# Picking a crystal from crystals of space group R3m to match a set effective electron mass

I want to find, among 12 crystals of space group R3m, one with an effective electron mass of 0.448 mₑ within 0.060 mₑ. Each candidate is calculated separately with PBE in VASP.

Earlier calculations give the band gap of each candidate, as listed below.

\begin{tabular}{lr}
\hline
candidate & band gap (eV) \\
\hline
Mg5Te3Se2 & 1.75 \\
KLaTeS & 1.76 \\
BaSrSO & 2.22 \\
Sc3AlInN5 & 0.90 \\
Zr2Co2SbP & 1.03 \\
Zn5Te4S & 0.49 \\
Zn2Cd3SeS4 & 0.63 \\
Mg3Cd4Te6Se & 0.72 \\
Zn3Cd2Se2S3 & 0.68 \\
VCu3Se3S & 0.81 \\
Mg2ZnCdO4 & 1.36 \\
Sc2GaIn2N5 & 1.56 \\
\hline
\end{tabular}

Among crystals of space group R3m, a larger band gap has mostly gone with a larger effective electron mass in earlier results, and this guides my choice. My first choice is Zn2Cd3SeS4, which gives 0.112 mₑ. The value is too low, so the next candidate is Sc3AlInN5, with a larger band gap of 0.90 eV. It yields 0.476 mₑ. The result is within the tolerance, so this is the crystal I wanted.